### Band gap across crystals that contain aluminium: finding a match to the target

Among 11 crystals that contain aluminium, I looked for one with a band gap of 1.486 eV (within 0.100 eV), calculating the candidates one after another with PW91 in FLEUR. These calculations start from structures that had already been relaxed with PBEsol. Below are the candidates together with their mean atomic mass, which is known already.

| candidate | mean atomic mass (u) |
|---|---|
| Hf4ZnAlGa5Ag (P-1) | 105.2 |
| ScAl2N3 (I-4m2) | 23.5 |
| AlHO2 (Pmn2_1) | 15.0 |
| Ti2Al5Ni (P2) | 36.2 |
| YScAl2N4 (P4mm) | 30.5 |
| ScAl2GaN4 (P4mm) | 28.1 |
| Mg2TaAlO6 (Fm-3m) | 35.3 |
| NaAlSi (P4/nmm) | 26.0 |
| Sc2AlSb3 (P-6m2) | 80.4 |
| Sc4Al2GaInN8 (P2/m) | 33.1 |
| Ti2Al5Ag (P2) | 42.3 |

The choice of candidates is guided by earlier results for crystals that contain aluminium, in which a higher mean atomic mass has mostly gone together with a smaller band gap.

Mg2TaAlO6 was calculated first and gives a band gap of 1.745 eV. The result is too high, so a crystal whose mean atomic mass is higher comes next. That is Ti2Al5Ag (42.3 u), which gives 0.000 eV. The last two results, joined by a straight line, suggest a mean atomic mass of about 36.3 u. That makes Ti2Al5Ni the next choice, with 36.2 u, and it returns 0.000 eV. Unfortunately this one ends without a hit. Every result so far, read together with the rule that steered the search, points to a mean atomic mass between 35.3 u and 36.2 u, and none of the candidates we haven't tried yet lies in that range. For the record, Mg2TaAlO6 came closest to 1.486 eV with 1.745 eV.